## Finding a wanted shear modulus among crystals of three elements

We search 11 crystals of three elements for one with a shear modulus of 70.2 GPa to within 3.0 GPa, running WC calculations in Quantum ESPRESSO one candidate at a time.

For each candidate, the volume per atom is known from earlier calculations and appears below.

\begin{tabular}{lr}
\hline
candidate & volume per atom (Å³) \\
\hline
LaRh3B (Pm-3m) & 15.223 \\
HfRh3B (Pm-3m) & 13.664 \\
KAlO2 (Fd-3m) & 16.143 \\
TiGeO3 (cubic perovskite) & 11.350 \\
KCdF3 (cubic perovskite) & 17.032 \\
ZrFe2Sn (Heusler) & 14.645 \\
Y2PN (P4/mmm) & 18.405 \\
RbAlO2 (Fd-3m) & 16.337 \\
CsAlO2 (Fd-3m) & 16.750 \\
TaFeSb (half-Heusler) & 17.079 \\
SrHfO3 (cubic perovskite) & 13.896 \\
\hline
\end{tabular}

We let earlier results for crystals of three elements guide the choice. In those, the ones with a larger volume per atom mostly have a lower shear modulus.

Our first calculation is for CsAlO2, and it gives a shear modulus of 46.2 GPa. We need to go up, so we try a smaller volume per atom: LaRh3B at 15.223 Å³, which gives 71.5 GPa. That lies close enough to 70.2 GPa, so this is the crystal the search was meant to find.